# Finding the number of layers that gives BN (Fmm2) the wanted band gap

Calculations with VASP 6.6.1 at the HSE03 level are employed to determine the number of layers at which the band gap of BN (Fmm2) equals 5.193 eV within 0.030 eV. The structures had been optimised beforehand with rev-vdW-DF2, a different method from that of the present calculations. Because runs can be performed only at 1, 2, 3 and 4 layers, the discussion that follows is confined to these settings.

Starting at 1 layer, one obtains 5.422 eV. A value that is too high at the very end of the range leaves only the settings on one side to be tried, and the search accordingly moved to 3 layers, where the result was 4.899 eV. The values at 1 layer and 3 layers fall on either side of the target, which leads to a calculation at 2 layers between them, with the result 5.198 eV. This lies within the tolerance, and the search ended there.